**Setting the density of Co6Pd (C2/m) by varying the biaxial strain in the (100) plane**

The target is a density of 9.38 g/cm³ for Co6Pd (C2/m), with a tolerance of 0.01 g/cm³. The setting to be varied is the biaxial strain in the (100) plane. All runs use MEAM in LAMMPS. Calculations are available only at the following settings: -3, -2, -1 and 0 %.

A first calculation at 0 % yields 9.28 g/cm³. The current value is too low. We recall that stretching a crystal usually lowers its density. This points to -1 % as the next setting, and the calculation gives 9.38 g/cm³. This lies within the tolerance of the target, so the search ends.